We wish to determine the shear strain between [010] and [100] for which MgSiO3 (Cmcm) has a mean nearest-neighbour distance of 1.8401 Å, allowing a tolerance of 0.0007 Å. Each trial is a calculation with PBEsol+D3(BJ), carried out in SIESTA 5.4.2. Only the settings 0, +1.12, +2.25 and +3.38 % may be used for runs. Intermediate values are not accessible.

The first run, at 0 %, gives 1.8447 Å. The first run was made at the extreme setting, and the value obtained is too high. Only settings on one side remain, so +1.12 % is taken next. It gives 1.8415 Å. Since the last step moved toward the target without reaching it, we continue to +3.38 %, where the result is 1.8340 Å. Between +1.12 % and +3.38 % the target must be crossed. Accordingly we calculate at +2.25 % and find 1.8378 Å. No available setting meets the target of 1.8401 Å. It lies between the results for the neighbouring settings +1.12 % and +2.25 %, but both fall outside the tolerance. The nearest result is that for +1.12 %, namely 1.8415 Å, and linear interpolation places the target at about +1.5 %.